### Density of ZnCd2HgS4 (P3m1) as a function of biaxial strain in the (0001) plane

The question is which biaxial strain in the (0001) plane brings the density of ZnCd2HgS4 (P3m1) to 5.28 g/cm³, with a tolerance of 0.01 g/cm³. It is answered with r2SCAN calculations in VASP. The available settings are limited to -1.6, -0.8, 0, +0.8 and +1.6 %.

Starting at 0 %, the result is 5.33 g/cm³. So far the result is too high. It is known that stretching a crystal usually lowers its density. This points to +1.6 % as the next setting, and it gives 5.24 g/cm³. Fitting a straight line to the last two results puts the target near +0.89 %. The run is made at +0.8 %, the nearest available setting, giving 5.28 g/cm³. The value falls inside the tolerance, which ends the search.